Which of 12 crystals of two elements has a maximum zone-centre phonon frequency without LO shift of 195.99 cm⁻¹, within 30.00 cm⁻¹? The maximum zone-centre phonon frequency without LO shift is calculated with GFN1-xTB in tblite 0.8.0, one candidate at a time. From earlier calculations we already know the mean nearest-neighbour distance of every candidate. These values are collected in the following table.

| candidate | structure | mean nearest-neighbour distance (Å) |
|---|---|---|
| Si7Ge3 | R3m | 2.44 |
| WS3 | ReO3 type | 2.33 |
| SiSn | C2/c | 2.48 |
| Si5Sn | Cmc2_1 | 2.42 |
| SiGe | Amm2 | 2.45 |
| BP | Fmm2 | 1.86 |
| SiSn | Pmm2 | 2.51 |
| SnC7 | P3m1 | 1.62 |
| SiC | Pmma | 1.79 |
| RuO2 | rutile | 1.88 |
| Ru11Mo | R32 | 2.68 |
| Si3Sn | P2_1/m | 2.45 |

Since earlier results for crystals of two elements show the maximum zone-centre phonon frequency without LO shift mostly falling as the mean nearest-neighbour distance rises, we choose candidates with this in mind.

We start with Si5Sn. The calculation gives 505.08 cm⁻¹. We are above the target, so we move to Ru11Mo, with a larger mean nearest-neighbour distance of 2.68 Å. Its result is 193.37 cm⁻¹. Since this crystal meets the target, the search is finished after two runs.